Screening crystals of space group R3m that contain carbon for a chosen elastic constant C13

Our task is to find, among 10 crystals of space group R3m that contain carbon, a crystal with an elastic constant C13 of 90 GPa, within 5 GPa. Each candidate is calculated in turn with MACE-MPA-0, using MACE 0.3.16. The following table summarises the formation energy for all candidates, as obtained in earlier calculations.

```
candidate  formation energy (eV/atom)
HfVCN                           -1.05
HfTiC                           -0.66
Ga2CS                           -0.01
Ge2PbC                           0.67
TiTaSiC                         -0.61
TiMoCN                          -0.78
TaVSiC                          -0.43
ZrSiC2                           0.14
NbSi6C7                         -0.18
ZrSi4C5                         -0.09
```

Our choice is guided by earlier results for crystals of space group R3m that contain carbon, in which a higher formation energy mostly went along with a lower elastic constant C13.

Our first choice is HfVCN, for which we obtain 154 GPa. Since the result is too high, NbSi6C7 comes next. Its formation energy of -0.18 eV/atom is higher. The calculation gives 91 GPa. With this result inside the tolerance, we have found the crystal we were looking for.